Crystals of space group R3m: selection by isotopically pure lattice thermal conductivity at 300 K

To identify which of 12 crystals of space group R3m had an isotopically pure lattice thermal conductivity at 300 K of 8.68 W/(m K) within 0.40 W/(m K), the candidates were calculated individually with PBEsol in the unnamed plane-wave code. For each candidate, the Debye temperature obtained in earlier calculations is listed in the table that follows.

<table>
<tr><th>candidate</th><th>elastic Debye temperature (K)</th></tr>
<tr><td>GaIn6As7</td><td>244.76</td></tr>
<tr><td>Ga2In5As7</td><td>253.71</td></tr>
<tr><td>Ga3In2Sb5</td><td>221.62</td></tr>
<tr><td>Al7Sb2As2P3</td><td>383.78</td></tr>
<tr><td>Cd4HgTe3Se2</td><td>159.51</td></tr>
<tr><td>Al3GaInSb5</td><td>254.10</td></tr>
<tr><td>Al2GaIn2As5</td><td>298.96</td></tr>
<tr><td>GaIn6Sb7</td><td>199.68</td></tr>
<tr><td>Ga7Sb3As4</td><td>285.08</td></tr>
<tr><td>Ga5SbAs3P</td><td>317.81</td></tr>
<tr><td>Ga4In3As7</td><td>279.65</td></tr>
<tr><td>Al4CdAs4S</td><td>343.47</td></tr>
</table>

In earlier results for crystals of space group R3m, crystals whose Debye temperature was higher mostly also had a higher isotopically pure lattice thermal conductivity at 300 K. Candidates were chosen with this in mind. The first calculation, for Al2GaIn2As5, yielded 15.36 W/(m K). As the value exceeded the target, the next candidate was GaIn6Sb7, whose Debye temperature was lower at 199.68 K. The result was 8.78 W/(m K). The value agreed with the target of 8.68 W/(m K), so this crystal was taken as the one sought.